The target is a volume per atom of 10.61 Å³ for Si4GeC5 (Cm), within 0.03 Å³. The setting to vary is the pressure. Each run uses PBE in VASP 6.6.1. Only the following settings can be computed: 0, 4, 8 and 12 GPa.

We start at 8 GPa. The result is 10.43 Å³. The value so far is too low. We know that pressure lowers the volume per atom. The next setting is therefore 4 GPa. It gives 10.62 Å³.

This is within the tolerance. The search ends. For exactly 10.61 Å³, interpolation gives a setting of about 4.21 GPa.